**Screening crystals of three elements for one particular density**

Which of 10 crystals of three elements has a density of 4.92 g/cm³, within 0.20 g/cm³? The density is calculated with PBE in VASP, one candidate at a time. For every candidate, the mean atomic mass is already known:

```
candidate          mean atomic mass (u)
ZnCdSe2 (Pmc2_1)                  83.93
InCuO (P6_3/mmc)                  64.79
Al2Ga3Sb3 (R-3m)                  78.55
LiSiC (Cmcm)                      15.68
SrPtB2 (P4/mmm)                   76.08
CrCN (P-6m2)                      26.00
GeSn2P2 (I-4m2)                   74.40
Al3B2N5 (Cm)                      17.26
ZrSeBr (P6_3/mmc)                 83.37
ScPdC4 (F-43m)                    33.24
```

Among crystals of three elements, a higher mean atomic mass usually goes with a higher density. The search uses this as a guide. First up is ZrSeBr, with a result of 5.67 g/cm³. That is too high, so the next candidate should have a lower mean atomic mass. The choice is GeSn2P2, whose mean atomic mass is 74.40 u. It gives 5.32 g/cm³. A straight line through the last two results puts the target at a mean atomic mass of about 64.15 u. Of the candidates left, InCuO comes nearest, at 64.79 u. It gives 7.28 g/cm³. The result for InCuO moved away from the target, against the rule of thumb. So the mean atomic mass is not all that counts. The search goes on. Since the last result is too high, CrCN is chosen next for its lower mean atomic mass of 26.00 u. The calculation gives 4.96 g/cm³. That result is close enough to the target of 4.92 g/cm³. The search ends with this crystal.